This section finds the volume per atom that gives Ge (fcc) a pressure of -5.2 GPa, within 0.3 GPa. All runs used PBEsol as implemented in the unnamed code. Only 17.032, 17.773, 19.995, 20.25 and 20.735 Å³ are available as settings for the runs.

The run at 17.773 Å³ gives 3.7 GPa. The current result is too high. Because a smaller volume means a higher pressure, the search moved to 19.995 Å³, which gave -4.5 GPa.

A straight line through the last two runs points to about 20.18 Å³. The run at 20.25 Å³, the nearest setting, gives -5.2 GPa. The target was -5.2 GPa, and this result is within the tolerance. The search ended after three runs.

The table summarizes the runs described above in chronological order.

```
volume per atom (Å³)  pressure (GPa)
17.773                           3.7
19.995                          -4.5
20.25                           -5.2
```